Which biaxial strain in the (0001) plane gives Nb2Se3S (P-6m2) the mean nearest-neighbour distance we want

The question here is at which biaxial strain in the (0001) plane the mean nearest-neighbour distance of Nb2Se3S (P-6m2) reaches 2.5617 Å, within 0.0005 Å. We answer it with PBE+D3(BJ) calculations in VASP 6.6.1. Runs can only be done at the following settings: 0, +0.5, +1 and +1.5 %.

The first result, at 0 %, is 2.5509 Å. The value so far is too low. Since stretching a crystal usually moves its atoms apart, the next setting to try is +1 %, and it gives 2.5579 Å.

Drawing a straight line through the last two results puts the target near +1.54 %. We run the closest setting, +1.5 %, and get 2.5616 Å. That lands within the tolerance, so we are done after three runs.

For reference, this is the full list of runs, oldest first:

```
strain (%)	mean nearest-neighbour distance (Å)
0	2.5509
1	2.5579
1.5	2.5616
```